### Selecting among crystals of space group Fm-3m by net spin moment per atom

This section identifies which of 9 crystals of space group Fm-3m reaches a net spin moment per atom of 1.09 μB to within 0.06 μB. Each candidate is calculated in turn with PBE in FLEUR. Prior to these calculations, the structures were relaxed with PBEsol.

For each candidate, the density of states near the Fermi level from earlier calculations is given below.

```
candidate  DOS within 0.2 eV of the Fermi level (states/eV per atom)
Rb2KVF6                                                        0.756
Sr2FeCuO6                                                      0.428
La2TiFeO6                                                      0.256
V2SnPbO6                                                       0.350
Sr2TiReO6                                                      0.415
MnFePt6                                                        0.858
Fe3Ni                                                          1.163
Fe3Pb                                                          0.855
MnFePd6                                                        0.794
```

For crystals of space group Fm-3m, earlier results indicate that the net spin moment per atom is mostly larger where the density of states near the Fermi level is higher. This trend guides the search.

The first candidate is Rb2KVF6, with a calculated net spin moment per atom of 0.20 μB. The value is too low. We therefore turn to Fe3Ni, whose density of states near the Fermi level is higher at 1.163 states/eV per atom, and obtain 2.12 μB. Linear estimation from the last two results points to a density of states near the Fermi level of about 0.945 states/eV per atom. We take MnFePt6, whose density of states near the Fermi level of 0.858 states/eV per atom is the closest available, and obtain 1.08 μB. This matches the target of 1.09 μB, so the search ends with this crystal.